Calculations with PBE in VASP 6.6.1 are used to determine the pressure at which the Grüneisen parameter of Mg2Ge (antifluorite) comes to 1.322, within a tolerance of 0.005. For this question we are restricted to runs at 0, 1.5, 3 and 4.5 GPa.

A first calculation at 0 GPa returns 1.397. An extreme setting was used for the first run, and the value it produced is too high. This leaves settings on one side only, and the natural next step is 1.5 GPa. That run gives 1.366. If the last two results are joined by a straight line, the target falls at about 3.6 GPa. The closest setting on offer is 3 GPa, which gives 1.322. This lies within the tolerance of the target, so the search ends here.

The runs described above are gathered in the table that follows, arranged in the order in which they were performed.

```
pressure (GPa)  Grüneisen parameter at 300 K
0                                      1.397
1.5                                    1.366
3                                      1.322
```